Which of 15 crystals of space group P-4m2 has a minimum direct gap of 5.36 eV, within 0.20 eV? We calculate the minimum direct gap for one candidate at a time, with r2SCAN0 in VASP. We did not relax the structures again. They had been relaxed with PBEsol before. The table gives the known mean atomic mass of each candidate.

```
candidate   mean atomic mass (u)
GaAlAs2                    61.64
AlInAs2                    72.91
AlBP2                      24.93
TaAlO4                     45.32
AlBSb2                     70.33
ScTaO4                     48.32
ZnCdTe2                   108.25
AlBAs2                     46.91
AlGa2As3                   65.20
NbAlO4                     30.65
ZnBeS2                     34.63
LaNbO4                     49.30
AlBN2                      16.45
Sc2AlInN4                  35.97
In6SbAs2P3                 87.79
```

For crystals of space group P-4m2, earlier results link mean atomic mass and minimum direct gap. Where the mean atomic mass is higher, the minimum direct gap is mostly smaller. This helps us pick candidates. The search begins with ZnBeS2, which gives 5.14 eV. This is too low. So we pick a crystal with a lower mean atomic mass: NbAlO4, with 30.65 u. It gives 4.76 eV. The rule of thumb did not work for NbAlO4. Its result lies further from the target. The mean atomic mass is only part of the story. We go on. Falling short of the target, I turned to a crystal with a lower mean atomic mass, AlBP2 at 24.93 u. It gives 2.29 eV. The result for AlBP2 moved away from the target, against the rule of thumb. So the mean atomic mass is not all that counts. We continue the search. To bring the value up, the next candidate has a lower mean atomic mass: AlBN2 (16.45 u). It returns 5.50 eV. It is within the tolerance, so the search ends with this crystal.